## A scan over the share of As replaced by P to reach a wanted density for GaIn5Sb3As3 (Pm)

For GaIn5Sb3As3 (Pm), we look for the share of As replaced by P at which the density comes to 5.36 g/cm³ within 0.02 g/cm³. All runs use PET-MAD-S 1.6 and are done in UPET. Runs can be done at 0, 33.3, 66.7 and 100 %, but not at any setting in between or beyond.

A first calculation at 0 % yields 5.58 g/cm³.

The first run used the setting at one end of the range, and its value came out too high. That leaves only settings on one side, so the next run uses 66.7 %. It gives 5.36 g/cm³.

This result is close enough, so no further runs are needed.